The lattice parameter b of Ga8As7P (Cm) as a function of the share of Ga replaced by Al

We want to find the share of Ga replaced by Al at which the lattice parameter b of Ga8As7P (Cm) reaches 4.0419 Å, within 0.0005 Å. To answer this, we run PBE calculations in VASP. The settings open to us are limited to 0, 25, 62.5, 75 and 100 %, so only these can be considered.

At 75 %, the first calculation yields 4.0370 Å.

The result falls short of the target, and we do not yet know which way to go. So we try 25 %, where the value is 4.0416 Å.

That lies close enough to the target of 4.0419 Å, and the search is complete after two runs.